Determination of the strain along [0001] under uniaxial stress at which Ga3AlN4 (P3m1) attains a specified transverse strain

The aim is to find the strain along [0001] under uniaxial stress at which Ga3AlN4 (P3m1) has a transverse strain of -0.292 %, to within 0.030 %. Calculations were performed with PBEsol using VASP. Results exist for the settings -1.6, -0.8, +0.8 and +1.6 % only. Intermediate settings were not computed.

Starting at +0.8 %, the value obtained is -0.151 %. As a crystal that is stretched in one direction usually shrinks across it, and the value obtained so far was too high, the search continued with +1.6 %. The result was -0.293 %.

As the result falls within the tolerance, the search is complete. Between the calculated points, the value of -0.292 % itself corresponds to approximately +1.594 %.